# Finding the strain along [100] under uniaxial stress that gives HfTiPb2O6 (I4/m) a set volume per atom

At which strain along [100] under uniaxial stress does the volume per atom of HfTiPb2O6 (I4/m) come to 13.40 Å³, within 0.02 Å³? We find out with PBE in VASP. Our data set gives results at -3, -1.5, 0, +1.5 and +3 % only.

At 0 % the calculation gives 13.30 Å³. Physics points the way here: stretching a crystal usually gives it more volume. With the value too low, we pick +1.5 %. The result is 13.39 Å³. The result is within the tolerance, so no further run is needed.